We determine the strain along [010] under uniaxial stress at which HfO2 (P2_1/c) has a transverse strain of 0.82 %. The tolerance is 0.08 %. Calculations use PBE as implemented in Quantum ESPRESSO. Calculations are available only at -2, -1, +1 and +2 %.

At +1 %, the first calculation yields −0.40 %. The current result is too low. It is known that a crystal that is stretched in one direction usually shrinks across it. This points to −1 %, which yields 0.40 %. The last two runs define a straight line. This line meets the target at about −2.0 %. We use −2 %, the nearest available setting, and obtain 0.77 %. At −2 %, we obtain 0.77 %. This satisfies the target of 0.82 %.